Among 10 crystals that contain yttrium, one with a density of states near the Fermi level of 0.106 states/eV per atom, within 0.020 states/eV per atom, was searched for by calculating candidates one by one with revTPSS in VASP 6.6.1.

As a starting point, the following table gives the volume per atom of each candidate from earlier calculations.

\begin{tabular}{lrr}
\hline
candidate & structure & volume per atom (Å³) \\
\hline
YSi2 & P6/mmm & 18.7 \\
YAuAs2 & P4/nmm & 19.9 \\
YAs & rock salt & 24.3 \\
YSb & rock salt & 29.3 \\
YGa2 & P6/mmm & 20.3 \\
YAl2Ge2 & P-3m1 & 20.5 \\
LaYSb2 & P4/mmm & 31.9 \\
YNi2Ge2 & I4/mmm & 15.7 \\
YCuAs2 & P4/nmm & 18.3 \\
YBi & rock salt & 31.0 \\
\hline
\end{tabular}

For crystals that contain yttrium, earlier results indicate that the density of states near the Fermi level is mostly lower where the volume per atom is larger. This served as a guide in the search. For YAuAs2, the first candidate, the calculated density of states near the Fermi level is 0.293 states/eV per atom. With the value above the target, we turned to YAs, whose volume per atom is larger at 24.3 Å³, giving 0.110 states/eV per atom. With this result within the tolerance, the crystal meets the target of 0.106 states/eV per atom, and no further candidates were examined.